Which of 14 crystals that contain zinc has a bulk modulus of 133 GPa, within 3 GPa? To answer this, we calculated the bulk modulus of the candidates one at a time, with PBEsol in the unnamed plane-wave code.

The mean nearest-neighbour distance of each candidate is known from earlier calculations and is listed in the table below.

```
candidate              mean nearest-neighbour distance (Å)
MgZn2O3 (P3m1)                                       1.971
ZnSiSb2 (I-42d)                                      2.595
ZnBe6Ni (R-3m)                                       2.181
ZnCdO2 (Cm)                                          2.018
Cu2ZnSnS4 (I-42m)                                    2.299
Zn2GaPN4 (I-4)                                       1.787
ZnSiSbAs (I2_12_12_1)                                2.459
ZnCd2O3 (Cmc2_1)                                     2.037
Zn2CdO3 (Cmc2_1)                                     2.003
Mg2ZnCdO4 (P3m1)                                     1.993
MgZnSe2 (R3m)                                        2.480
ZnSnSbP (Cc)                                         2.469
ZnAg2SnS4 (I-42m)                                    2.391
Zn2Sn2SbP3 (C2)                                      2.433
```

Among crystals that contain zinc, a larger mean nearest-neighbour distance has generally gone together with a lower bulk modulus in earlier results, so the search was steered accordingly.

1. Our starting point was ZnSiSbAs, for which the calculation gave 64 GPa.
2. This is too low, so we turned next to a crystal with a smaller mean nearest-neighbour distance, namely ZnCd2O3, whose mean nearest-neighbour distance is 2.037 Å. It gave 116 GPa.
3. A linear estimate from the latest two points places the target at a mean nearest-neighbour distance of about 1.899 Å, and MgZn2O3, whose mean nearest-neighbour distance of 1.971 Å is closest among those left, gave 136 GPa.

The search therefore stopped with this crystal as the one being looked for.